Tuning the volume per atom of Si5SnC6 (P3m1) through the strain along [0001] under uniaxial stress

Question: at which strain along [0001] under uniaxial stress does the volume per atom of Si5SnC6 (P3m1) reach 11.291 Å³, within 0.020 Å³? Calculations with PBE in VASP answer it. Calculations can be done at -2, -1, 0, +1 and +2 % and at no other settings.

A first run at 0 % yields 11.419 Å³. The value so far is too high. Since stretching a crystal usually gives it more volume, the next run uses -1 %, which gives 11.329 Å³. The last step moved toward the target but fell short, so the next run is at -2 %, further on. It gives 11.242 Å³. No setting meets the target 11.291 Å³. The neighbouring settings -2 % and -1 % bracket it without either result falling within tolerance, and -1 % comes closest with 11.329 Å³. Linear interpolation between them puts the target near -1.4 %.